The goal is a density of 2.56 g/cm³, within 0.20 g/cm³, and the candidates are 9 crystals of three elements. Calculations with PBEsol in the unnamed plane-wave code are done for one candidate at a time. For each candidate, the mean atomic mass is already known and is given in the following table.

```
candidate	mean atomic mass (u)
Cd5HgTe6 (P3m1)	127
VIrO4 (Cmmm)	51
AlGaO3 (R-3)	29
InBP2 (P-4m2)	47
Sr3ZnO (Pm-3m)	69
Pd2SiGe (Pmn2_1)	78
Al2CS (R3m)	25
GaInAs2 (Pmm2)	84
LuYCu2 (Heusler)	98
```

Among crystals of three elements, a higher mean atomic mass has mostly gone together with a higher density in earlier results, and the search uses this to choose the next candidate.

The first candidate is Cd5HgTe6, and its density comes out at 6.18 g/cm³. That is too high. A candidate with a lower mean atomic mass is needed, so Sr3ZnO (69 u) comes next and gives 4.31 g/cm³. Since the value is too high, the next choice is VIrO4, with a lower mean atomic mass of 51 u. The result is 8.40 g/cm³. For VIrO4, the value moved away from the target rather than toward it. The mean atomic mass is therefore not all that counts, and the search goes on. Since the value is too high, the next choice is Al2CS, with a lower mean atomic mass of 25 u. The result is 2.65 g/cm³. This crystal meets the requirement, and the search ends here.